Matching a set density: survey of crystals of space group Pbcn

We require a crystal, from 14 crystals of space group Pbcn, whose density is 9.5 g/cm³ (tolerance 0.3 g/cm³). Each candidate is calculated in turn with VASP 6.6.1 at the PBEsol level.

The mean atomic mass of each candidate is already known and is listed below.

```
candidate  mean atomic mass (u)
TaAlO4                       45
CaCl2                        37
GeO2                         35
MgH2                          9
Al2O3                        20
SnO2                         50
CrO2                         28
SiO2                         20
Y2S3                         55
HfO2                         70
Fe2N                         42
PbO2                         80
VS2                          38
Ta2C                        125
```

For crystals of space group Pbcn, previous results indicate that the density is mostly higher where the mean atomic mass is higher. The choice of the next candidate follows this trend.

The first calculation, for MgH2, yields 1.5 g/cm³. Next comes PbO2, chosen for its higher mean atomic mass of 80 u because the last result was too low, and it yields 9.6 g/cm³. The result lies within tolerance of the target of 9.5 g/cm³, so the search closes with this crystal.